Using r2SCAN in the unnamed code, runs at several settings of strain along [111] under uniaxial stress are made until the maximum zone-centre phonon frequency without LO shift of C (diamond) lies within 4 cm⁻¹ of 1396 cm⁻¹. Runs can be done only at -2.4, -1.2, 0, +1.2 and +2.4 %.

The first run, at 0 %, gives 1323 cm⁻¹. Since the value is too low and a single run gives no direction, a second run follows at −1.2 %, with 1361 cm⁻¹. Drawing a straight line through the last two results puts the target at about −2.3 %, so −2.4 % is run next and gives 1397 cm⁻¹. The search therefore ends here, after three runs, with a result close enough to 1396 cm⁻¹.